Searching crystals of space group C2/m for a target band gap

A band gap of 1.008 eV is wanted, within 0.200 eV. The candidates are 11 crystals of space group C2/m. Each is calculated in turn, with HSE06 in VASP 6.6.1. For the structures, an earlier relaxation with PBE was used. Known values of mean atomic mass are given for all candidates in the following table.

| candidate | mean atomic mass (u) |
|---|---|
| LiPS3 | 26.82 |
| Zr2HfTiS8 | 55.44 |
| Ge3Sn2Te5 | 109.33 |
| HfSiGe4N8 | 43.51 |
| Sc5InN6 | 35.30 |
| Mg3ZnO4 | 25.29 |
| KPS3 | 33.25 |
| Hf3SiO8 | 57.63 |
| TaPb2BiS6 | 99.67 |
| NaPS3 | 30.03 |
| Si3GeO8 | 23.74 |

Among crystals of space group C2/m, a higher mean atomic mass has mostly been found together with a smaller band gap. The choice of candidates is guided by this.

1. The first candidate is KPS3. Its band gap comes out as 2.927 eV.
2. The value is too high. The next candidate, Hf3SiO8, has a higher mean atomic mass (57.63 u). For it, 4.263 eV is obtained.
3. For Hf3SiO8, the value moved the wrong way. The mean atomic mass is therefore not the only factor. The search goes on. With the result above the target, we try Ge3Sn2Te5, whose mean atomic mass of 109.33 u is higher. Its result is 0.421 eV.
4. A linear estimate points to a mean atomic mass of about 101.43 u. Among the remaining crystals, TaPb2BiS6 is closest (99.67 u). For it, 1.031 eV is found.

This crystal meets the requirement. The search is finished after four runs.